A target band gap of 4.434 eV, with a tolerance of 0.010 eV, is set for YScB2O6 (R-3). The required biaxial strain in the (0001) plane is located by calculations with PBE in VASP. Only the settings 0, +1, +2 and +3 % are available for runs.

The search is started at +2 %, where 4.344 eV is obtained.
This is too low, and one run does not show which way to go, so a second run is made at +1 %. It gives 4.407 eV.
The direction of the last step was correct, though not sufficient. At 0 %, further along, 4.459 eV is obtained.
Neither 0 % nor +1 % gives a result within the tolerance, although the target of 4.434 eV lies between them and no setting exists between the two. The best of them is 0 %, at 4.459 eV. A straight line between their results meets 4.434 eV at about +0.5 %.